# Longitudinal speed of sound across crystals that contain sodium: finding a suitable candidate

Target: a longitudinal speed of sound of 4.3 km/s, within 0.2 km/s. Candidates: 14 crystals that contain sodium. Method: PET-OMAD-S in UPET, one crystal per run. The table below gives the known mean atomic mass of each candidate.

| candidate | mean atomic mass (u) |
|---|---|
| Na4IF3 (Pm-3m) | 34.5 |
| Na4ICl3 (Pm-3m) | 40.7 |
| Na3BiSe4 (Cmmm) | 74.2 |
| NaLiSiH6 (F-43m) | 7.1 |
| NaHg2 (P6/mmm) | 141.4 |
| Na4IBr3 (Pm-3m) | 57.3 |
| NaC8 (Fddd) | 13.2 |
| Rb3NaBr4 (Pm-3m) | 74.9 |
| Na4H3F (Pm-3m) | 14.2 |
| Na2AgSn (F-43m) | 68.1 |
| NaTaN2 (R-3m) | 58.0 |
| KNa5Sb2 (P3m1) | 49.7 |
| KNa3Cl4 (Pm-3m) | 31.2 |
| Na2O (antifluorite) | 20.7 |

We rely on a trend seen earlier for crystals that contain sodium: where the mean atomic mass is higher, the longitudinal speed of sound is mostly lower. This helps decide which candidate comes next.

1. The calculation for Na4H3F, our first candidate, returns 5.9 km/s.
2. Since the value is too high, the next choice is Na4ICl3, whose mean atomic mass of 40.7 u is higher. It yields 3.8 km/s.
3. A straight line through the last two results suggests a mean atomic mass near 34.4 u. Na4IF3, at 34.5 u, is the nearest remaining candidate and yields 4.2 km/s.

This crystal falls within the tolerance of the target, so the search ends with it.